Which of 14 films that contain indium has a surface energy of 0.39 J/m², within 0.03 J/m²? We compute the surface energy one candidate at a time with PBE in the unnamed plane-wave code. Below are the mean nearest-neighbour distances of the candidates, as found in earlier calculations.

```
candidate          crystal structure    film  mean nearest-neighbour distance (Å)
Cs6InAs3(010)                 P2_1/m   6.5 Å                                 3.14
InSb(100)                      I-4m2  14.9 Å                                 3.05
In5AsP4(11-20)                   R3m   8.5 Å                                 2.57
AlInP2(11-20)                    R3m   8.1 Å                                 2.41
Ca2InN(001)                     Cmcm  10.0 Å                                 2.51
InPd2Sb(100)                    Pmma  10.5 Å                                 2.71
GaIn5As6(010)                     Cm  19.5 Å                                 2.60
Al2InN3(11-20)                  P3m1   8.1 Å                                 1.90
ScAl2InO6(010)                P2_1/c   5.1 Å                                 1.86
YScInN3(010)                    Imm2   4.7 Å                                 2.26
InSn(10-10)                NiAs type   4.0 Å                                 3.03
Ga5InAs3P3(10-10)               P31m  18.1 Å                                 2.42
In3Sb2As(010)                   Imm2   6.9 Å                                 2.76
YInB2N4(010)                      Cm   7.2 Å                                 1.66
```

Among films that contain indium, a larger mean nearest-neighbour distance has mostly gone with a lower surface energy in earlier results. The choice follows this. First up is Al2InN3(11-20): 1.50 J/m². Above the target, hence Cs6InAs3(010) next, whose mean nearest-neighbour distance of 3.14 Å is larger. Result: 0.12 J/m². By a straight line through the last two results, the target lies at a mean nearest-neighbour distance of about 2.90 Å. The closest remaining crystal, InSn(10-10) (3.03 Å), gives 0.38 J/m². That is within tolerance. This crystal is the one looked for, and the search ends.